Searching among crystals of four elements for a given bulk modulus

Here we search 12 crystals of four elements for a bulk modulus of 190.56 GPa, allowing 6.00 GPa either way. Every calculation is a PBE run in VASP 6.6.1, made for one candidate before moving on.

From earlier calculations, the volume per atom of each candidate is already known, as listed below.

<table>
<tr><th>candidate</th><th>structure</th><th>volume per atom (Å³)</th></tr>
<tr><td>CoPdSiGe</td><td>P4mm</td><td>13.705</td></tr>
<tr><td>SrCaSn2O6</td><td>P4/mmm</td><td>13.669</td></tr>
<tr><td>HfSnTe2Se2</td><td>C2</td><td>38.396</td></tr>
<tr><td>Ca6SbAsN2</td><td>Fm-3m</td><td>22.448</td></tr>
<tr><td>Zn2CdHg3S6</td><td>P3m1</td><td>24.472</td></tr>
<tr><td>YSc2AlN4</td><td>R3m</td><td>11.550</td></tr>
<tr><td>CoIrSiGe</td><td>P2_1</td><td>13.066</td></tr>
<tr><td>Li4Zn4As3P</td><td>P-43m</td><td>17.253</td></tr>
<tr><td>Ge2SnTeSe2</td><td>P3m1</td><td>26.862</td></tr>
<tr><td>MgZn2SeS2</td><td>I-4m2</td><td>22.249</td></tr>
<tr><td>AlIn2SbAs2</td><td>I-4m2</td><td>29.470</td></tr>
<tr><td>YSc2AlN4</td><td>P2/m</td><td>11.734</td></tr>
</table>

Earlier results for crystals of four elements show that those with a larger volume per atom mostly have a lower bulk modulus. We use this to guide the choice.

We begin with CoIrSiGe, and its bulk modulus is found to be 167.86 GPa. Too low, so a smaller volume per atom is wanted. We take YSc2AlN4 (R3m) (11.550 Å³), which yields 193.29 GPa. So this is the crystal we were seeking, and no further candidates need be examined.